The volume per atom of Zn5Se4S (R3m) depends on the biaxial strain in the (0001) plane. The setting at which it reaches 21.606 Å³, within 0.020 Å³, is located here by calculations with WC in SIESTA 5.4.2. The available settings are restricted to -0.5, 0, +0.5 and +1 %, and no intermediate values can be computed.

The search begins at 0 %, where the value obtained is 21.728 Å³. The next run uses −0.5 % and gives 21.602 Å³. This setting was chosen because the value so far was too high, and stretching a crystal usually gives it more volume. The deviation from the target is within the tolerance, and the search ends here.